**Crystals of two elements screened for transverse speed of sound**

Which of 13 crystals of two elements has a transverse speed of sound of 0.94 km/s, within 0.10 km/s? The transverse speed of sound is calculated with SevenNet-0 in SevenNet, one candidate at a time.

For each candidate, the mean nearest-neighbour distance is known from earlier calculations. The table shows these values.

| candidate | structure | mean nearest-neighbour distance (Å) |
|---|---|---|
| CaSe | rock salt | 2.982 |
| Sr3Bi4 | Fdd2 | 3.312 |
| CuO | wurtzite | 1.939 |
| Co3Rh | Cu3Au type | 2.541 |
| Ag2F | CdI2 type | 2.510 |
| YPb3 | Cu3Au type | 3.459 |
| LiCl | zinc blende | 2.394 |
| MgO | wurtzite | 1.995 |
| BaSe | rock salt | 3.327 |
| ZrO2 | fluorite | 2.230 |
| FeMo7 | Im-3m | 2.718 |
| Ge3Sn5 | P-43m | 2.728 |
| TaW6 | Fmmm | 2.730 |

For crystals of two elements, mean nearest-neighbour distance and transverse speed of sound mostly move in opposite directions in earlier results. A larger mean nearest-neighbour distance thus points to a lower transverse speed of sound. This rule is limited to crystals of two elements.

We start with ZrO2, which gives 3.94 km/s.

The result is above the target, so we pick a crystal with a larger mean nearest-neighbour distance. This is YPb3, with 3.459 Å. It yields 0.87 km/s.

Its result meets the target of 0.94 km/s. This crystal is the answer.